Adjustment of thickness of a film with (11-20) faces to reach the required mean nearest-neighbour distance of Al2AsP (R3m)

The task is to determine the thickness of a film with (11-20) faces that brings the mean nearest-neighbour distance of Al2AsP (R3m) to 2.362 Å within 0.001 Å. All runs use MACE-MPA-0 in MACE. The set of permitted settings is 3.9, 5.9, 7.9 and 9.9 Å. Runs outside this set are not possible.

At 3.9 Å, the first result is 2.342 Å. Result of the first run, made at an extreme setting: too low. This leaves settings on one side only. 7.9 Å is run next and gives 2.362 Å. The result meets the target of 2.362 Å within tolerance. The search ends after two runs.